## TiO2 (rutile): the biaxial strain in the (100) plane at which a target mean nearest-neighbour distance is reached

The mean nearest-neighbour distance of TiO2 (rutile) is to be brought to 1.9714 Å, within 0.0010 Å, by choice of the biaxial strain in the (100) plane. Runs at several settings are calculated with PBE in the unnamed plane-wave code. Runs can be performed at the following settings only: -1.5, -0.75, 0, +0.75 and +1.5 %.

The first run is made at 0 %, and 1.9580 Å is obtained. It is known that stretching a crystal usually moves its atoms apart. With the current value too low, the search was therefore moved to +0.75 %, which gave 1.9648 Å. About +1.48 % is obtained as a linear estimate from the last two runs. +1.5 % is the nearest setting available, and 1.9719 Å is found there. With this, the target of 1.9714 Å is met within the tolerance, and the search is ended.

A complete list of the runs described above is given in the following table, in order of execution.

```
strain (%)  mean nearest-neighbour distance (Å)
0                                        1.9580
0.75                                     1.9648
1.5                                      1.9719
```